This section asks which of 11 crystals that contain iodine reaches a Fermi velocity of 3.84 ×10⁵ m/s, to within 0.20 ×10⁵ m/s. Candidates are calculated one by one with PBEsol in VASP 6.6.1.

Each candidate's mean atomic mass is already available. The values are given below.

```
candidate	structure	mean atomic mass (u)
NiAgPI	R3m	81
Ni2PI	R-3m	69
Co2IN	P-4m2	65
Hg2BiI	P3m1	184
Zn2AsI	P-6m2	83
Ti2IN	P-6m2	59
Fe2AsI	R3m	78
Co2IN	P3m1	65
Sn2SbI	P-6m2	122
FeNiSbI	P3m1	91
KTiPI	R3m	61
```

Earlier results for crystals that contain iodine point to a relation between mean atomic mass and Fermi velocity. A higher mean atomic mass mostly comes with a higher Fermi velocity. The search is guided by this relation.

The search starts with Hg2BiI, which gives 6.12 ×10⁵ m/s. The result is above the target. The next candidate, Sn2SbI, has a lower mean atomic mass of 122 u and gives 6.44 ×10⁵ m/s. The result for Sn2SbI runs against the expected trend. Thus the mean atomic mass is not the only factor. Since the result is too high, Ni2PI is chosen next for its lower mean atomic mass of 69 u. It yields 3.90 ×10⁵ m/s. With this result, the target of 3.84 ×10⁵ m/s is met within the tolerance. The crystal sought has thus been found.